### The longitudinal speed of sound of elemental crystals: a search for a target value

Which crystal should we pick? The candidates are 12 elemental crystals. The goal is a longitudinal speed of sound of 3.7 km/s, within 0.2 km/s. We compute the longitudinal speed of sound of each candidate separately, with r2SCAN+rVV10 in VASP 6.6.1. Earlier calculations give the mean nearest-neighbour distance of each candidate. They are listed below.

| candidate | structure | mean nearest-neighbour distance (Å) |
|---|---|---|
| Si | P6_3/mmc | 2.3472 |
| Ir | fcc | 2.7195 |
| Si | diamond | 2.3518 |
| C | diamond | 1.5416 |
| Sn | diamond | 2.8302 |
| Pb | diamond | 2.9839 |
| Al | fcc | 2.8177 |
| Rh | fcc | 2.6833 |
| Ni | fcc | 2.4537 |
| Al | hcp | 2.8179 |
| Os | hcp | 2.6751 |
| Ni | hcp | 2.4383 |

We can use a trend seen in elemental crystals. Those with a larger mean nearest-neighbour distance mostly have a lower longitudinal speed of sound. We begin with Si (P6_3/mmc). Its calculated longitudinal speed of sound is 9.0 km/s. Too high, so the next pick has a larger mean nearest-neighbour distance. That is Sn, at 2.8302 Å, and it comes out at 3.7 km/s. This crystal meets the target, 3.7 km/s, and we stop after two runs.